Here we search 12 crystals of three elements for a mean nearest-neighbour distance of 2.694 Å, allowing 0.030 Å either way. Every calculation is a PET-OMAD-S run in UPET, made for one candidate before moving on. For every candidate the mean atomic mass is known beforehand, as listed here.

```
candidate  structure  mean atomic mass (u)
Ta2Nb3As5       R-3m                101.52
CaGaPt          Pnma                101.63
GeSnC14        P-4m2                 22.47
MgAl2S4       spinel                 29.50
K2SnCl6        Fm-3m                 45.51
NbSiAs        P4/nmm                 65.30
WSiC2            R3m                 58.99
AuPdSn2        P-3m1                135.20
HfTiGe2         Amm2                 92.90
LiTaO3        P6_322                 47.18
Ta4VC5        I4/mmm                 83.48
ZrVN2           R-3m                 42.55
```

For crystals of three elements, earlier results indicate that the mean nearest-neighbour distance is mostly larger where the mean atomic mass is higher. We let this steer the search.

The first candidate is ZrVN2, whose mean nearest-neighbour distance comes out at 2.134 Å. The target has not been reached, and so the next choice is HfTiGe2, with a higher mean atomic mass (92.90 u). This gives 2.635 Å. From a linear estimate, a mean atomic mass of about 98.83 u should hit the target. Of the remaining crystals, Ta2Nb3As5 is closest at 101.52 u, and its result is 2.575 Å. This result for Ta2Nb3As5 runs against the rule of thumb, showing that other things besides the mean atomic mass matter. The search continues. To bring the value up, we move to CaGaPt, whose mean atomic mass of 101.63 u is higher. Its result is 2.701 Å. That matches the target of 2.694 Å, so this crystal is the one sought.